### Selection of crystals that contain zinc by band gap

This entry searches 11 crystals that contain zinc for a band gap of 0.523 eV, allowing a deviation of 0.100 eV. Each candidate is calculated separately with PBE in CP2K 2026.2. Listed below is the formation energy of each candidate, as found in earlier calculations.

| candidate | structure | formation energy (eV/atom) |
|---|---|---|
| Zn2Cd3Te2Se2S | Cm | -0.574 |
| Zn4Si3GeP8 | P-4 | -0.315 |
| ZnPb | R-3m | 0.178 |
| ZnAl2O4 | R3m | -2.466 |
| MgZnSiO4 | C2/m | -2.266 |
| Zn3CdTe2S2 | P4/mmm | -0.227 |
| ZnPtSn2 | P-3m1 | -0.278 |
| MgZn2Ge3O6 | P3m1 | -1.206 |
| MgZn2Cd3O6 | C2 | -1.329 |
| Nb4ZnAl6Ag2Si3 | Pmm2 | -0.272 |
| Mg3ZnO4 | C2/m | -2.338 |

Among crystals that contain zinc, a higher formation energy has generally gone together with a smaller band gap in earlier results, and the search makes use of this. ZnAl2O4 is calculated first and gives 2.590 eV. Since the value is too high, Zn2Cd3Te2Se2S is calculated next, its formation energy (-0.574 eV/atom) being higher. The result is 0.333 eV. A lower formation energy is called for, as the last value was too low. For MgZn2Ge3O6, with a formation energy of -1.206 eV/atom, the calculation gives 0.512 eV. This crystal is the one sought, and the search concludes after three runs.